The question is which of 9 films that contain bismuth has an ionisation energy of 4.67 eV, within 0.06 eV. The ionisation energy is calculated for one candidate at a time with PBE in VASP.

The band gap of each candidate, known from earlier calculations, is listed in the table below.

| candidate | crystal structure | film | band gap (eV) |
|---|---|---|---|
| LaAl2BiO6(100) | I-42m | 10.7 Å | 2.597 |
| CuBiSCl2(100) | Cmcm | 6.0 Å | 1.369 |
| ZnBi(010) | Pbca | 8.1 Å | 0.260 |
| GaBiO3(001) | C2/m | 20.7 Å | 1.800 |
| BiSb(11-20) | – | 9 Å, Sb at the surface | 0.159 |
| Cd2Si2BiAs3(11-20) | – | 8 Å, Bi at the surface | 0.240 |
| KBiO3(11-20) | R-3c | 6.0 Å | 0.164 |
| NaBiSeS(11-20) | R3m | 8.3 Å | 1.748 |
| Al4BiSbAs2(11-20) | R3m | 10.7 Å | 0.378 |

Earlier results for films that contain bismuth show that those with a larger band gap mostly have a higher ionisation energy. This was used to guide the choice of candidates.

1. First, CuBiSCl2(100) is tried, giving 5.86 eV.
2. Too high a value is found, so the search moves to a smaller band gap. For BiSb(11-20), with 0.159 eV, 4.37 eV is obtained.
3. Following a straight line through the last two results, a band gap of about 0.403 eV should fit. Al4BiSbAs2(11-20), with 0.378 eV, is the nearest remaining and gives 4.69 eV.

With this, the sought crystal is found, and no further candidates were calculated.